Using VASP 6.6.1 at the PBE+D3(BJ) level, we searched for the share of Se replaced by Te giving HfSeS (P3m1) a density of 7.24 g/cm³, within 0.02 g/cm³. Only 0, 33.3, 66.7 and 100 % can be used as settings for the runs.

A first calculation at 100 % yields 7.44 g/cm³.

Starting from an extreme setting gave a value above the target. That leaves only the settings on one side, and 33.3 % comes next, at 7.09 g/cm³.

From the last two runs, a linear estimate gives roughly 62 %. The run at 66.7 %, the closest available, yields 7.24 g/cm³.

This is close enough to 7.24 g/cm³, and the search ends after three runs.